At what share of K replaced by Cs does KTlO (C2/m) have a lattice parameter b of 3.6767 Å, to within 0.0070 Å? I find out with calculations in the unnamed code, using PBEsol. The available settings are limited to 0, 25, 50, 75 and 100 %. No other settings can be run.

Beginning with 75 %, I get 3.7116 Å. This lies too high, but from one point I cannot tell which way the setting should move. A second run at 25 % gives 3.6460 Å. A straight line through the last two runs reaches the target at about 48 %. The nearest setting available is 50 %, which gives 3.6799 Å. This is within the tolerance, so I stop here.